The question here is which of 11 crystals of space group Cm has a band gap of 0.5 eV, within 0.1 eV. The band gap is calculated with r2SCAN in GPAW 26.7.0, one candidate at a time.

Earlier calculations give the formation energy for every candidate, as shown in the following table.

```
candidate       formation energy (eV/atom)
SiGe2Sn3                            0.0838
Mg2Zn3Cd2HgTe8                     -0.6333
TiTa3Nb2C3                         -0.7032
Ca2Fe2BrClO4                       -2.2460
In3SbAs2                           -0.3263
Na4Mg4Sb3P                         -0.5020
Al4AsP3                            -0.7209
Hf2Si2SO7                          -2.9822
GePb3C2                             1.1139
In6SbAsP4                          -0.3457
Cd3HgSe2S2                         -0.6548
```

For crystals of space group Cm, earlier results suggest that a higher formation energy usually comes with a smaller band gap, and the search follows this.

Starting with SiGe2Sn3, we obtain 0.0 eV.

The value lies below the target. The next candidate, In6SbAsP4, has a lower formation energy of -0.3457 eV/atom and yields 0.4 eV.

That matches the target of 0.5 eV, so this crystal is the one sought.